The task is to find the biaxial strain in the (100) plane at which ZrCu (Cmcm) has a volume per atom of 17.21 Å³, within 0.04 Å³, using r2SCAN in VASP 6.6.1. Calculations are available only at the following settings: -3, -1.5, 0, +1.5 and +3 %.

Starting at 0 %, the value comes out as 17.41 Å³. Because stretching a crystal usually gives it more volume and the value so far is too high, −3 % is the setting to try next. It gives 17.12 Å³. A straight line through the two latest runs gives about −2.1 %. Rounded to the nearest setting, −1.5 %, the run yields 17.23 Å³. The value falls inside the tolerance around the target, 17.21 Å³, and the search ends.